Here the task is to tune the number of layers until the electron affinity of HfSe2 (CdI2 type) is 4.307 eV, within 0.008 eV. The runs are done with PBE0@PBE in GPAW. All calculations start from structures relaxed beforehand with PBE+D3(BJ). You can only run the calculation at the following settings: 1, 2, 3 and 5 layers.

The calculation at 3 layers comes out at 4.436 eV. This value is above the target. With only one point, the direction is not yet clear, so we try 5 layers next and get 4.472 eV. That moved away from the target. We therefore turn around and try 1 layer, which gives 4.307 eV. This lies within the tolerance of the target, so no further runs are needed.